The question here is which of 13 films that contain sulfur has an electron affinity of 3.86 eV, within 0.07 eV. The electron affinity was calculated with LDA in SIESTA 5.4.2, for one candidate at a time. Before these calculations, the structures were relaxed with a different method, PBE. For each candidate, the band gap is already known from earlier calculations, as listed below.

```
candidate        crystal structure    film  band gap (eV)
SnS2(001)                    Fd-3m   7.9 Å          0.787
Zn4CdS5(100)                 I-4m2   3.9 Å          2.647
LiNbS3(11-20)                  R3c   9.5 Å          1.086
Cd2SeS(11-20)                 P3m1   8.6 Å          1.712
CuBS2(110)                   I-42d   3.6 Å          2.136
Pb2SeS(11-20)                 R-3m   8.6 Å          1.172
Ge4Se5S3(100)                   C2  10.2 Å          1.197
AlInS3(11-20)                  R3c   9.5 Å          1.195
OsS2(001)                     Pa-3  11.3 Å          0.329
K2TaAgS4(010)                 Fddd  10.1 Å          1.625
SnPbSeS(11-20)                 R3m  10.7 Å          0.590
ZrSO(001)                    P2_13   5.7 Å          2.198
Y4CdAs4S(11-20)                R3m   4.5 Å          0.838
```

In earlier results for films that contain sulfur, the band gap and the electron affinity mostly move in opposite directions, so that a larger band gap goes with a smaller electron affinity. We use this to pick candidates. The first candidate is Ge4Se5S3(100), whose electron affinity comes out as 4.54 eV. Too high a value calls for a larger band gap. The next candidate is Cd2SeS(11-20), at 1.712 eV, and it gives 4.52 eV. Since the result is too high, we moved to a larger band gap and calculated ZrSO(001) (2.198 eV), obtaining 3.49 eV. From the last two results, a straight line suggests a band gap of about 2.023 eV. The nearest candidate still available is CuBS2(110), with 2.136 eV, and its result is 3.86 eV. The value for CuBS2(110), 3.86 eV, lies within the tolerance of the target, so the search stops here after four runs.